# Search over the strain along the line at right angles to a shortest lattice vector under uniaxial stress for a desired electron affinity of In2SeS (single layer)

For In2SeS (single layer), the aim is an electron affinity of 4.689 eV within 0.010 eV. The strain along the line at right angles to a shortest lattice vector under uniaxial stress is varied, and each setting is calculated with LDA in VASP. Structural relaxation had been done separately, with PBEsol, prior to the calculations reported here. The available settings for this search are 0, +1, +2 and +4 %, so the answer has to be taken from these alone.

A first calculation at +1 % gives a value of 4.731 eV. That result is too high. To see which direction lowers it, a second run is made at +2 %, giving 4.778 eV. Drawing a straight line through the two most recent points gives roughly +0.1 % for the target. The closest setting we can use is 0 %, and it yields 4.688 eV. Since this matches the target of 4.689 eV within the tolerance, no further runs are needed.